The band gap of TiGeO4 (F-43m) as a function of the pressure

Calculations with VASP, using PBEsol, are employed to determine the pressure at which the band gap of TiGeO4 (F-43m) equals 4.616 eV to within 0.020 eV. Calculations are, however, available only at 0, 1.5, 3, 4.5 and 6 GPa, so the answer must be drawn from these settings alone.

We begin at 0 GPa, which gives 4.379 eV.

3 GPa is taken next, because the first run, made at the outermost setting, returned a value that was too low and so left only one direction open. The value at 3 GPa is 4.539 eV.

A straight line through the last two runs reaches the target at about 4.4 GPa. The nearest available setting is 4.5 GPa, which gives 4.613 eV.

The target of 4.616 eV is thereby met to within the tolerance, and the search stops here.